Which of 14 crystals that contain germanium has a band gap of 3.360 eV, to within 0.100 eV? To answer this, candidates are calculated one after another with PBE0, using PySCF. Prior to these calculations, the crystal structures had been relaxed with PBE. Each candidate's mean atomic mass, known beforehand, is given in the following table.

| candidate | mean atomic mass (u) |
|---|---|
| SiGe (zinc blende) | 50.4 |
| GeSn2Te2Se (P-3m1) | 107.4 |
| SiGe7 (P3m1) | 67.1 |
| CdGePN (P3m1) | 57.5 |
| SiGe2Sn3 (P3m1) | 88.2 |
| GeC (zinc blende) | 42.3 |
| SiGe3 (P-4m2) | 61.5 |
| TiGeO4 (F-43m) | 30.7 |
| TiGeO4 (Cmmm) | 30.7 |
| Ge5C3 (P-43m) | 49.9 |
| Si4Ge3Sn (Cm) | 56.1 |
| GeSiC2 (P-4m2) | 31.2 |
| GeSnO4 (Cmmm) | 42.6 |
| Si2Ge (P3m1) | 42.9 |

Within crystals that contain germanium, earlier results suggest that the band gap is mostly smaller where the mean atomic mass is higher. The candidates are chosen with this in mind.

1. The search started from Ge5C3, for which the calculated band gap is 0.000 eV.
2. Because the result is too low, a candidate with a lower mean atomic mass followed, namely TiGeO4 (F-43m) with 30.7 u. The calculated value is 6.637 eV.
3. Joining the last two results by a straight line gives a mean atomic mass of about 40.2 u for the target. Among those left, GeC (42.3 u) is nearest, and its result was 3.292 eV.

The result matches the target of 3.360 eV, so this is the crystal that was looked for.